We look for the crystal among 16 crystals that contain copper whose maximum zone-centre phonon frequency without LO shift is 128.9 cm⁻¹, within 20.0 cm⁻¹, and calculate the maximum zone-centre phonon frequency without LO shift of one candidate at a time with PBEsol in VASP 6.6.1.

The following table reports the mean nearest-neighbour distance of each candidate as known from earlier calculations.

```
candidate   structure  mean nearest-neighbour distance (Å)
Al2CuAu        P2_1/m                                2.501
Cu2HgSiSe4      I-42m                                2.379
CuAgBr2          R-3m                                2.687
LaCu5          P6/mmm                                2.575
Al3CoCu          P3m1                                2.410
AlCoCu2        P4/mmm                                2.466
NaLu2CuO4       I-4m2                                2.201
AlCu2          I4/mmm                                2.519
CoCu          WC type                                2.458
CdCu2Pb       Heusler                                2.843
NbCu3Te3Se        R3m                                2.487
CuMo           P4/mmm                                2.563
In2CuAuS4         I-4                                2.357
GaCu2BiO4       P-3m1                                1.915
TiAlCu2          P4mm                                2.529
TlCuO            Cmcm                                2.157
```

Earlier results indicate that, within crystals that contain copper, the maximum zone-centre phonon frequency without LO shift is mostly lower where the mean nearest-neighbour distance is larger. This trend guides the selection.

The first candidate is In2CuAuS4, and its maximum zone-centre phonon frequency without LO shift is 315.7 cm⁻¹. Too high, so we pick a crystal with a larger mean nearest-neighbour distance. The choice is LaCu5, at 2.575 Å, which gives 248.0 cm⁻¹. To bring the result down, the next candidate is CuAgBr2, whose mean nearest-neighbour distance of 2.687 Å is larger. It gives 145.4 cm⁻¹. This meets the target of 128.9 cm⁻¹, so this crystal is the one sought.